## Mean nearest-neighbour distance of Cd5TeSe2S2 (I-4m2) as a function of pressure

At which pressure does the mean nearest-neighbour distance of Cd5TeSe2S2 (I-4m2) reach 2.5698 Å, within 0.0020 Å? Calculations with PBEsol in VASP 6.6.1 answer this. The runs are limited to 0, 0.5, 1 and 2 GPa.

The first run, at 0 GPa, gives 2.5990 Å. The current value is too high. The next setting follows from physics, because pressure usually brings the atoms closer together. We choose 0.5 GPa. It yields 2.5909 Å.

A straight line through the last two runs reaches the target at about 1.80 GPa. The nearest available setting is 2 GPa. It gives 2.5686 Å. The result lies within the tolerance. No further runs are needed.